### The minimum direct gap across crystals that contain germanium: a search for one value

Which of 8 crystals that contain germanium has a minimum direct gap of 1.51 eV, within 0.08 eV? We calculate the minimum direct gap with PW91 in FLEUR, one candidate at a time. The calculations start from crystal structures that r2SCAN has already relaxed.

We already know the mean atomic mass of every candidate, as the table shows.

```
candidate,mean atomic mass (u)
MgCdGeSnO6 (R3),42
GeTe (R3m),100
TiGeO4 (P-42_1m),31
Si2GeSnO8 (Immm),31
SiGe (zinc blende),50
GeClF (P4/nmm),42
SiGeO4 (P2_1/c),27
Si5Ge3 (P3m1),45
```

Earlier results for crystals that contain germanium show that those with a higher mean atomic mass mostly have a smaller minimum direct gap. We use this to guide the choice.

For SiGeO4, our first candidate, the minimum direct gap is 3.16 eV.

The value is too high. Next comes Si5Ge3, whose mean atomic mass of 45 u is higher, and it gives 0.58 eV.

The value is too low. Next comes TiGeO4, whose mean atomic mass of 31 u is lower, and it gives 1.52 eV.

That value matches the target, 1.51 eV, and the search ends after three runs.